Calculations with SevenNet-l3i5 in SevenNet were used to find at which share of Ba replaced by Sr the mean nearest-neighbour distance of BaNiO2 (Cmcm) came to 2.091 Å, within 0.004 Å. Only 0, 25, 50, 75 and 100 % were available as settings for the runs.

The first calculation was done at 100 % and gave 2.072 Å.

Starting from an extreme setting gave a value that was too low. With every remaining setting on one side, 50 % was tried next, and the result was 2.104 Å.

The straight line through the two latest points met the target at about 70 %. At 75 %, the nearest available setting, the result was 2.083 Å.

The search closed with no setting inside the tolerance. The results for 50 % and 75 %, two neighbouring settings, lay on either side of 2.091 Å. Of these, 75 % was closer, giving 2.083 Å. A linear estimate put the target at roughly 65 %.